To find out at which biaxial strain in the (11-20) plane the density of Mo2AlN (P6_3/mmc) equals 7.72 g/cm³ to within 0.01 g/cm³, a series of PBEsol calculations was run in VASP 6.6.1. Only the settings -1, 0, +1 and +2 % were available for the runs.

The first run, at +2 %, gives 7.54 g/cm³. Physics gives a clear hint here: stretching a crystal usually lowers its density. With the value too low, the next setting to try was +1 %, and it produced 7.63 g/cm³. Drawing a straight line through the last two results, the target would be reached at about 0.0 %. The closest setting available is 0 %, and it gives 7.69 g/cm³. The last step went in the right direction but not far enough, so the next run was made further on at -1 %, which gives 7.72 g/cm³. That is within the tolerance, so this run concluded the search.

The following table brings together each of these runs, listed in the order they were done.

```
strain (%),density (g/cm³)
2,7.54
1,7.63
0,7.69
-1,7.72
```